**Target cohesive energy: a search among crystals that contain aluminium**

The aim is to find, among 11 crystals that contain aluminium, one with a cohesive energy of 2.3 eV/atom within 0.1 eV/atom. Candidates are calculated one by one using Hartree-Fock in VASP. Structural relaxation was carried out separately, using r2SCAN, before the properties were calculated.

For all candidates, the mean atomic mass is available in advance:

| candidate | mean atomic mass (u) |
|---|---|
| AlAgSe2 (P3m1) | 73.20 |
| Al2In2As3P (Amm2) | 67.42 |
| BeAl2SiP4 (I-42m) | 26.87 |
| Al3InN4 (P-43m) | 31.47 |
| Al2O3 (R-3c) | 20.39 |
| AlN (NiAs type) | 20.49 |
| AlN (wurtzite) | 20.49 |
| LiAlO2 (R-3m) | 16.48 |
| Li3Al2GaO6 (Cm) | 20.04 |
| LiAlTe2 (P3m1) | 72.28 |
| AlAs (zinc blende) | 50.95 |

Among crystals that contain aluminium, a higher mean atomic mass has mostly gone with a lower cohesive energy in earlier results. The search uses this to decide which candidate to try.

1. The first candidate is Li3Al2GaO6, with a calculated cohesive energy of 3.4 eV/atom.
2. As the value exceeds the target, a crystal with a higher mean atomic mass is chosen next. This is Al3InN4, at 31.47 u, and the result is 3.2 eV/atom.
3. Too high. The next choice is AlAs, whose mean atomic mass of 50.95 u is higher, and it yields 2.3 eV/atom.

With this result inside the tolerance, the crystal sought has been found.